Search of crystals that contain magnesium for a wanted minimum direct gap

Among 13 crystals that contain magnesium, which one reaches a minimum direct gap of 3.63 eV, within 0.10 eV? Candidates are calculated one by one with HSEsol in the unnamed code. Structures came from an earlier relaxation with PBEsol.

Already known for every crystal is the mean atomic mass, given in the table below.

```
candidate           mean atomic mass (u)
MgCdSeS (Pmm2)                     61.94
Mg5Zn2O7 (C2/m)                    26.02
Mg2Zn3S5 (R3m)                     40.51
Mg3Cd3SeS5 (Pmm2)                  54.12
MgHgH3F (Amm2)                     41.15
Sr2MgMoO6 (I4/m)                   39.15
Mg3Zn2CdSe6 (P31m)                 65.83
MgZn3O4 (R3m)                      35.56
Mg3Zn2O5 (R-3m)                    28.37
MgHgO2 (P3m1)                      64.22
Mg5ZnSe6 (P4/mmm)                  55.06
MgSnP2 (I-42d)                     51.24
MgTiGeO5 (Amm2)                    28.10
```

Earlier results for crystals that contain magnesium show that those with a higher mean atomic mass mostly have a smaller minimum direct gap, which helps guide the choice.

First up is Mg3Zn2O5, which gives 4.64 eV.

With the last result too high, Sr2MgMoO6 follows (mean atomic mass 39.15 u, which is higher), and it gives 3.57 eV.

It falls within the tolerance, so the crystal has been found.